# Finding the biaxial strain in the (110) plane that gives Ti5C2N3 (I4/mmm) its wanted strain normal to the plane

At which biaxial strain in the (110) plane does the strain normal to the plane of Ti5C2N3 (I4/mmm) reach -0.19 %, within 0.04 %? Calculations with PET-MAD-S 1.6 in UPET answer this. The available runs use -1, -0.5, +0.5 and +1 %, and nothing lies in between.

The first run, at -0.5 %, gives 0.19 %. The current result is too high. Since a crystal that is stretched in a plane usually gets thinner across it, the next run moves to +0.5 %, which gives -0.21 %. That is close enough to the target of -0.19 %, and the search ends here. An interpolation between the runs places exactly -0.19 % at about +0.450 %.